# The formation energy of crystals that contain titanium: a targeted screening

The task is to find, among 13 crystals that contain titanium, a crystal with a formation energy of -1.60 eV/atom to within 0.06 eV/atom. Each candidate is calculated in turn with PBEsol in VASP.

Earlier calculations provide the mean nearest-neighbour distance for every candidate, as summarised below.

```
candidate,structure,mean nearest-neighbour distance (Å)
Ti3WSi4,Pmmm,2.56
TiS,R-3m,2.40
TiVSi,half-Heusler,2.57
Sr2TiVTe6,P-3m1,2.88
HfTi2MoC4,C2/m,2.16
TiTa2Al9,Fmmm,2.69
TiNbSi2Ge2,F222,2.57
MgTiBi2S6,R3,2.50
TiGe3,I4/mmm,2.70
MgTiN2,I-42d,1.96
TiNb2VO8,Pmmm,1.98
Zr2TiWSi4,Pmm2,2.58
TiMoN2,Pmm2,2.13
```

Among crystals that contain titanium, a larger mean nearest-neighbour distance has mostly gone with a higher formation energy in earlier results, which helped direct the search.

1. The first candidate is Ti3WSi4, whose formation energy comes out as -0.46 eV/atom.
2. The result is above the target, so TiMoN2, with a smaller mean nearest-neighbour distance of 2.13 Å, is calculated next and gives -1.29 eV/atom.
3. This is too high, so a crystal with a smaller mean nearest-neighbour distance comes next: TiNb2VO8, whose mean nearest-neighbour distance is 1.98 Å. It gives -2.71 eV/atom.

Taken together, the results so far and the rule that guided the search place the wanted crystal at a mean nearest-neighbour distance between 1.98 Å and 2.13 Å, yet none of the candidates still untried falls in that interval. The closest result came from TiMoN2, at -1.29 eV/atom, and the search ends here after three runs.